Which biaxial strain in the (110) plane gives ZrHfSi2O8 (I-4m2) an effective electron mass of 1.69 mₑ? We accept any result within 0.01 mₑ. To find out, we run PBE calculations in CP2K. Before these calculations, the structures were relaxed. The method used for that step was PBEsol. Keep in mind that only a few settings are available. They are -4.5, -3, -1.5 and 0 %.

We begin at 0 %. The first run gives 1.88 mₑ. The first run sat at one end of the range of settings, and its result came out too high. That leaves settings on one side only. The next run, at -3 %, gives 1.61 mₑ. Draw a straight line through the last two runs. It reaches the target at about -2.1 %. The nearest available setting is -1.5 %, which gives 1.70 mₑ. The result is close enough to the target of 1.69 mₑ. We can stop the search now.

The table below lists every run described above, in the order in which it was made.

| strain (%) | electron mass (mₑ) |
|---|---|
| 0 | 1.88 |
| -3 | 1.61 |
| -1.5 | 1.70 |